We want the pressure at which the lattice thermal conductivity at 300 K of BeSO4 (I-4) comes to 21.1 W/(m K), give or take 0.3 W/(m K), and we are finding it with PET-MAD-S 1.6 in UPET 0.3.1. The available settings are 0, 1.5, 3 and 4.5 GPa, and nothing in between can be run.

The first run, at 0 GPa, gives 16.5 W/(m K). A value that is too low from the very end of the range narrows things down to one side. Our next run therefore used 1.5 GPa, and it returned 19.2 W/(m K). A linear estimate from the last two runs points to about 2.6 GPa. The nearest available setting is 3 GPa, and it gives 21.3 W/(m K). That is within the tolerance, so the search ends here after three runs.